We want to find, among 12 crystals of space group R3m that contain oxygen, one with an electronic permittivity of 2.468, give or take 0.100. I calculate the electronic permittivity with r2SCAN in the unnamed plane-wave code for one candidate after the other. From earlier calculations, the band gap of each candidate is already known. Here they are:

```
candidate,band gap (eV)
KNaNb2O6,2.77
HfPbO3,3.54
RbKNb2O6,2.90
KBrO3,4.20
YAuSO,1.82
SnPbO3,1.96
RbIO3,3.23
ZrSnO3,3.20
LiHO,5.59
PbZrO3,3.58
K2BrClO6,4.84
AlSbO3,3.62
```

For crystals of space group R3m that contain oxygen, earlier results suggest that the band gap and the electronic permittivity mostly move in opposite directions: a larger band gap tends to mean a lower electronic permittivity. I chose the candidates with this in mind.

The first calculation, for ZrSnO3, gave 5.330. That is too high, so the next candidate has a larger band gap: K2BrClO6, with 4.84 eV. It gave 2.532. With 2.532, K2BrClO6 meets the target of 2.468. In all, this took two runs.